In this example we search among 10 films with (100) faces. The goal is a minimum direct gap of 2.7 eV, within 0.1 eV. We run PBE calculations in VASP, one candidate after another. We already know the mean nearest-neighbour distance for every candidate from earlier calculations. Here they are.

```
candidate,crystal structure,film,mean nearest-neighbour distance (Å)
In5AsP4(100),Imm2,4.2 Å,2.5254
Ga4InP5(100),Imm2,4.0 Å,2.3321
Sr2HfTiO6(100),I4/m,8.5 Å,2.0565
Zn4CdSe5(100),I-4m2,6.2 Å,2.4653
Al3AsP2(100),Pmn2_1,9.9 Å,2.3743
Sc5InN6(100),C2/m,20.5 Å,2.2331
Al3Ga2As5(100),–,"8 Å, As at the surface",2.4619
WO3(100),P4/ncc,5.3 Å,1.7781
LiC(100),Immm,5.4 Å,1.7102
Ga5Sb2As3(100),C2,18.8 Å,2.5459
```

Earlier results for films with (100) faces show a trend. Those with a larger mean nearest-neighbour distance mostly have a smaller minimum direct gap. We use this to guide our choice.

We start with In5AsP4(100). The calculation gives 1.8 eV. This result is too low. So we pick a crystal with a smaller mean nearest-neighbour distance. We choose Ga4InP5(100), whose mean nearest-neighbour distance is 2.3321 Å. It gives 1.9 eV. The target is higher than this. We move to a crystal with a smaller mean nearest-neighbour distance. That is Sc5InN6(100), at 2.2331 Å. The result is 0.2 eV. The result for Sc5InN6(100) moved away from the target. This goes against the rule of thumb. So the mean nearest-neighbour distance is not all that counts. We continue the search. Since the result was too low, we chose LiC(100), with a smaller mean nearest-neighbour distance of 1.7102 Å. It gave 3.4 eV. By a straight line through the last two points, the target lies near 1.8246 Å in mean nearest-neighbour distance. WO3(100) (1.7781 Å) is nearest and gives 2.7 eV. This crystal fits. The search is over.